Adjustment of strain along [001] under uniaxial stress to set the mean nearest-neighbour distance of Ti4Si7Ge (C2)

For Ti4Si7Ge (C2), the strain along [001] under uniaxial stress is adjusted until the calculated mean nearest-neighbour distance lies within 0.004 Å of 2.536 Å. All runs use PBE in VASP 6.6.1. Calculations are available only at the following settings: -1.2, 0, +1.2 and +2.4 %.

At 0 % the calculation yields 2.545 Å. It is known that stretching a crystal usually moves its atoms apart. With the present value too high, the next run uses -1.2 % and gives 2.526 Å. The search ends without a setting within the tolerance. The neighbouring settings -1.2 % and 0 % give results on either side of 2.536 Å. The nearest result is that of 0 %, 2.545 Å. A straight line between the two results gives the target at approximately -0.6 %.